# A search over the pressure for a desired elastic constant C12 in CaC2 (I4/mmm)

The aim is to determine the pressure at which the elastic constant C12 of CaC2 (I4/mmm) reaches 106.7 GPa to within 5.0 GPa. The question is addressed through calculations with PBEsol in Quantum ESPRESSO. Runs were possible at 0, 5, 10, 15 and 20 GPa only, and the discussion below is confined to these settings.

As a starting point, the calculation at 0 GPa gives 31.9 GPa. With the initial run placed at the end of the range and its result lying below the target, every remaining candidate setting lies on a single side. Of these, 5 GPa is taken next, and it gives 57.6 GPa. A linear estimate based on the last two runs places the target near 14.6 GPa. The closest setting that can be used is 15 GPa, and there the result is 106.8 GPa. As this value is within the tolerance of the target, the search is concluded, having required three runs in total.